**Control of band gap in RbCl (CsCl type) by strain along [110] under uniaxial stress**

Using HSE06@PBE in GPAW, runs at several settings of the strain along [110] under uniaxial stress are made until the band gap of RbCl (CsCl type) lies within 0.006 eV of 6.434 eV. Before these calculations, all structures had been relaxed with PBEsol. Calculations are available only at 0, +1.2, +2.4 and +3.6 %.

A first calculation at +1.2 % gives 6.399 eV. This lies below the target, and the direction is not yet known. The second run, at 0 %, gives 6.437 eV. The result lies within the tolerance, so the search stops here.